Finding the pressure that gives MnSnO3 (R-3) the right density

Calculations with PET-OMat-S in UPET are used to track down the pressure at which the density of MnSnO3 (R-3) comes to 6.05 g/cm³, allowing a margin of 0.02 g/cm³. Because runs can only be performed at 0, 2.5, 5 and 7.5 GPa, the question comes down to choosing among these settings.

To begin with, a run at 0 GPa gives 5.84 g/cm³. It is known that pressure raises the density. Since the value found so far is too low, the search shifts accordingly to 5 GPa, where the result is 6.05 g/cm³. That is within the tolerance, so the search ends there, after two runs.